From a set of 11 crystals of three elements, a crystal with a minimum direct gap of 1.904 eV, within 0.050 eV, is to be found by successive G0W0@PBEsol calculations with VASP. Prior to these calculations, all structures were relaxed with PBE+D3(BJ). The following table gives the mean atomic mass of each candidate, which is known in advance.

```
candidate,structure,mean atomic mass (u)
InTeCl,P6_3mc,92.6
Sc2TeSe2,R3m,75.1
GaInSe2,R3m,85.6
RbHO,P2_1/m,34.2
Au2WS4,P-42m,100.9
Sn2SeS3,Pm,68.8
Ga2TeSe,R3m,86.5
Sb2TeSe2,R-3m,105.8
Mo2TeS3,P3m1,69.3
GaCuCl4,P2/m,45.8
ZrPtS4,P2/m,69.1
```

For crystals of three elements, it is known from earlier results that the minimum direct gap is mostly smaller where the mean atomic mass is higher. This relation is applied when candidates are chosen. Calculation of the first candidate, Au2WS4, gives 1.764 eV. The result lies below the target, and the next candidate is therefore InTeCl, whose mean atomic mass is lower at 92.6 u. A value of 1.353 eV is obtained. Against the rule of thumb, InTeCl gives a value further from the target. The mean atomic mass is therefore not the only relevant factor, and further candidates are examined. As the result is too low, Ga2TeSe is calculated next, its mean atomic mass of 86.5 u being lower. It yields 0.623 eV. This result for Ga2TeSe runs counter to the rule of thumb, so the mean atomic mass cannot be the sole determining factor. The search continues with the remaining candidates. As the result is too low, Sn2SeS3 is calculated next, its mean atomic mass of 68.8 u being lower. It yields 1.675 eV. A lower mean atomic mass is sought next because the value is too low, and GaCuCl4, with a mean atomic mass of 45.8 u, gives 1.894 eV. With this value, the target of 1.904 eV is reached, and this crystal was taken as the answer after five runs.